## The thickness of a film with (110) faces required for a chosen minimum direct gap in KCl (rock salt)

Our task is to locate the thickness of a film with (110) faces that brings the minimum direct gap of KCl (rock salt) to 4.35 eV, within 0.01 eV, by means of PBE calculations in Quantum ESPRESSO. Calculations are available only at the following settings: 6.8, 11.3, 15.8 and 20.3 Å.

At 20.3 Å, the initial run gives 4.37 eV.

The first run was made at the extreme setting, and the value obtained is too high. Only settings on one side remain, so 11.3 Å is taken next. It gives 4.29 eV.

Since the target is bracketed by the runs at 11.3 Å and 20.3 Å, the next run is at 15.8 Å, between the two. It gives 4.35 eV.

The result therefore meets the target within the tolerance. In total, three runs were needed.